PBE calculations in the unnamed plane-wave code locate the biaxial strain in the (0001) plane that gives Mg2Cd2TeSe3 (P3m1) a mean nearest-neighbour distance of 2.6610 Å, within 0.0008 Å. We can run calculations only at 0, +1.2, +2.4 and +3.6 %.

The search begins at 0 %, which gives 2.6507 Å.

The current result is too low, and stretching a crystal usually moves its atoms apart. The search therefore tries +2.4 % next and obtains 2.6615 Å.

This is close enough to 2.6610 Å to meet the tolerance, so no further runs follow.

Interpolating between the runs, exactly 2.6610 Å would occur at about +2.29 %.